Target for this search: a maximum zone-centre phonon frequency without LO shift of 766 cm⁻¹ for SiGeSn2O8 (Cmm2), within 1 cm⁻¹, set by choosing the biaxial strain in the (010) plane. The runs are done with PBE in the unnamed code. We can run the calculations at -1.5, 0, +1.5 and +3 %, and at no other settings.

The first run, at 0 %, gives 783 cm⁻¹. That is too high, and one run does not show which way to go, so a second run follows at -1.5 %. It gives 825 cm⁻¹. Since the value moved the wrong way, +1.5 % is tried next, with a result of 766 cm⁻¹. The search is complete after three runs, since the value meets the tolerance.